## Step by step: setting the band gap of ZnSnO3 (R-3) with the thickness of a film with (0001) faces

Our goal is a band gap of 1.658 eV for ZnSnO3 (R-3), within 0.040 eV, and the setting we can change is the thickness of a film with (0001) faces. We find it by running LDA calculations in VASP 6.6.1. The atomic positions and cell shapes come from an earlier relaxation with PBE. Before we look for an answer, keep in mind that calculations can only be run at a fixed set of settings, namely 4.8, 9.5, 14.3 and 19.1 Å.

We begin at 4.8 Å. This first run gives 2.329 eV. With 9.5 Å, the next run gives 1.883 eV. We chose this setting because the first run, made at one end of the range, gave a value that was too high, which leaves only the settings on one side.

We moved in the right direction, but not far enough. So we go on to 19.1 Å and get 1.507 eV. The results at 9.5 Å and 19.1 Å lie on either side of the target. A setting between them, 14.3 Å, is the natural next choice. It gives 1.633 eV. We have reached 1.658 eV within the tolerance, and the search ends here.